# Search across films with (10-10) faces for a given surface energy

The aim is to find, among 13 films with (10-10) faces, one with a surface energy of 0.59 J/m² within 0.10 J/m². Candidates are calculated one by one using PBEsol in Quantum ESPRESSO 7.5. Earlier calculations give the following values of mean nearest-neighbour distance for the candidates.

\begin{tabular}{lrrr}
\hline
candidate & crystal structure & film & mean nearest-neighbour distance (Å) \\
\hline
PdTe(10-10) & NiAs type & 14.4 Å & 2.7511 \\
Cd3TeSe2(10-10) & P6\_3mc & 11.4 Å & 2.6358 \\
GaInN2(10-10) & R-3m & 5.4 Å & 1.9534 \\
SiC(10-10) & NiAs type & 12.4 Å & 1.9955 \\
ZrRuAs(10-10) & P-62m & 11.3 Å & 2.5706 \\
HfN(10-10) & NiAs type & 5.4 Å & 2.1627 \\
TiN(10-10) & NiAs type & 7.6 Å & 2.0485 \\
ZnTe(10-10) & wurtzite & 7.4 Å & 2.5654 \\
ZnAu(10-10) & NiAs type & 6.8 Å & 2.5397 \\
Zn2SeS(10-10) & P6\_3mc & 16.8 Å & 2.3181 \\
Ti2CN(10-10) & R-3m & 4.3 Å & 1.9621 \\
VAlC2(10-10) & P6\_3mc & 11.4 Å & 1.9209 \\
Sc2AlN3(10-10) & P-3m1 & 8.0 Å & 1.9952 \\
\hline
\end{tabular}

Earlier results for films with (10-10) faces show that those with a larger mean nearest-neighbour distance mostly have a lower surface energy, and this guides the choice of the next candidate.

1. The search starts with ZrRuAs(10-10). Its surface energy comes out at 2.31 J/m².
2. As the value exceeds the target, a crystal with a larger mean nearest-neighbour distance is chosen next. This is PdTe(10-10), at 2.7511 Å, and the result is 0.59 J/m².

With this result inside the tolerance, the crystal sought has been found.